For InAgIN (I2_12_12_1), we search for the share of Ag replaced by Au at which the lattice parameter c equals 5.61 Å within 0.02 Å. All runs use PBE in VASP 6.6.1. Runs are possible at 0, 25, 50, 75 and 100 %, and at no other setting.

The search begins at 0 %, which gives 5.53 Å. The run at the extreme setting returns a value below the target. This leaves settings on one side only, and the next candidate there is 25 %. It yields 5.56 Å. The last two runs, joined by a straight line, reach the target near 67 %. The run at 75 %, the nearest setting, returns 5.67 Å. A straight line through the last two runs reaches the target at about 48 %. The nearest available setting, 50 %, gives 5.58 Å. Between the neighbouring settings 50 % and 75 % the result passes the target 5.61 Å, but neither run lands within the tolerance. Of the two, 50 % gives the closer value, 5.58 Å. Interpolating linearly, we place the target at roughly 58 %.